# Number of layers needed for a given minimum direct gap in SiS2 (P4_2/nmc)

Which number of layers gives SiS2 (P4_2/nmc) a minimum direct gap of 2.092 eV, within 0.010 eV? Runs with LDA in ABINIT 10.8.3 settle it. All geometries come from an earlier relaxation with r2SCAN+D3(BJ). Calculations can be done at 1, 2, 3 and 4 layers and at no other setting.

The first run, at 4 layers, gives 1.831 eV. Starting at the extreme setting left a value that is too low. Every remaining setting lies on one side. The next run uses 2 layers and gives 1.887 eV. The step helped but not enough. Going further, to 1 layer, gives 2.085 eV. This meets the target of 2.092 eV within the tolerance, and the search ends after three runs.

All runs described above are collected here in the order of execution.

| layers | minimum direct gap (eV) |
|---|---|
| 4 | 1.831 |
| 2 | 1.887 |
| 1 | 2.085 |